## What biaxial strain in the (001) plane gives WMo (CsCl type) the Fermi velocity we want?

At which biaxial strain in the (001) plane does the Fermi velocity of WMo (CsCl type) reach 6.44 ×10⁵ m/s, give or take 0.02 ×10⁵ m/s? Calculations with TPSS in VASP can answer that. The possible settings are -1, 0, +1 and +2 %. Runs at other values are not an option.

At 0 %, the first calculation comes out at 6.40 ×10⁵ m/s. The value is below the target, and it is not yet clear which way the setting should change. At -1 % the result is 6.44 ×10⁵ m/s. That is within the tolerance, so the search ends here after two runs.